From a set of 9 crystals of space group Pmm2, a crystal with a band gap of 3.83 eV is sought, with a tolerance of 0.06 eV. The band gap is computed for one candidate at a time using HSE03 in the unnamed plane-wave code. Prior to these calculations, all structures were relaxed with PBE.

The table below gives the known mean atomic mass of every candidate.

| candidate | mean atomic mass (u) |
|---|---|
| Sr2ZrTiO6 | 41.0 |
| In4SbAs2P | 95.2 |
| BaSrHfPbO6 | 70.7 |
| SrCaTi2O6 | 31.9 |
| Sr2TiSnO6 | 43.8 |
| SrCaHf2O6 | 58.1 |
| BaSrZrPbO6 | 61.9 |
| Sr2HfTiO6 | 49.8 |
| BaSrTiPbO6 | 57.6 |

Earlier results for crystals of space group Pmm2 show that those with a higher mean atomic mass mostly have a smaller band gap. This relation is used to guide the choice of candidates. BaSrTiPbO6 is taken as the first candidate. The calculated band gap is 2.32 eV. The value lies below the target. The search therefore moves to Sr2ZrTiO6, whose mean atomic mass of 41.0 u is lower, and obtains 3.84 eV. The value agrees with the target of 3.83 eV within the tolerance, so this crystal is the one being looked for.